## Searching crystals that contain boron for a target bulk modulus

We look for a bulk modulus of 130.9 GPa, within 8.0 GPa, among 11 crystals that contain boron. One crystal is calculated at a time. The method is PBEsol, and the program is VASP. For reference, the table gives the formation energy of all candidates. The numbers are from earlier calculations.

| candidate | structure | formation energy (eV/atom) |
|---|---|---|
| Sc2AlBN4 | P4/mmm | -0.8157 |
| HfNb3B8 | P6/mmm | -0.8671 |
| GaB2Sb3 | P3m1 | 0.3532 |
| Ti2VB6 | R-3m | -1.0107 |
| Mg2Ni3B | R-3m | -0.2286 |
| InB2N3 | P3m1 | -0.2275 |
| B4SbAs3 | P-43m | 0.1222 |
| B6PN5 | Cm | -0.8804 |
| GaB3Sb4 | Amm2 | 0.3921 |
| MgAgBO3 | P6_3/mmc | -1.9527 |
| ScGaB2N4 | P-42m | -0.7648 |

For crystals that contain boron, earlier data link formation energy and bulk modulus in opposite directions. A higher formation energy mostly comes with a lower bulk modulus. The search follows this link.

1. Candidate one is HfNb3B8. Its calculated bulk modulus is 293.1 GPa.
2. This lies above the target. Next is GaB3Sb4, whose formation energy is higher, at 0.3921 eV/atom. Its result is 85.3 GPa.
3. The last two results, joined by a straight line, suggest a formation energy of about 0.1158 eV/atom. B4SbAs3 is nearest among those left, at 0.1222 eV/atom. It gives 129.2 GPa.

This crystal reaches 130.9 GPa within the tolerance. The search stops here.